At which biaxial strain in the (0001) plane does the mean nearest-neighbour distance of ZnCdTe2 (P3m1) come to 2.6574 Å, within 0.0010 Å? The question was answered with bond-order calculations carried out in LAMMPS. Runs are available at -1, 0, +1 and +2 % and at no other settings, which means the setting in question can only be one of these.

At 0 %, the first value obtained is 2.6666 Å.

It is known that stretching a crystal usually moves its atoms apart. With the current value too high, this pointed the search toward -1 %, and the run there gave 2.6580 Å.

Since the value is within the tolerance, the search ends at this run, having used two runs in total.